Biaxial strain in the (0001) plane as a handle on the mean nearest-neighbour distance of Mg2Ga3InO8 (R-3m)

We look for the biaxial strain in the (0001) plane that gives Mg2Ga3InO8 (R-3m) a mean nearest-neighbour distance of 2.032 Å, within 0.002 Å, using MACE-MPA-0 calculations in MACE. For this exercise, the available settings are limited to -1.6, -0.8, 0, +0.8 and +1.6 %.

Starting at 0 %, the result is 2.023 Å. So far the result is too low, and it is known that stretching a crystal usually moves its atoms apart. The search therefore continues with +0.8 % and obtains 2.032 Å. With this, the result is within the tolerance and we stop after two runs.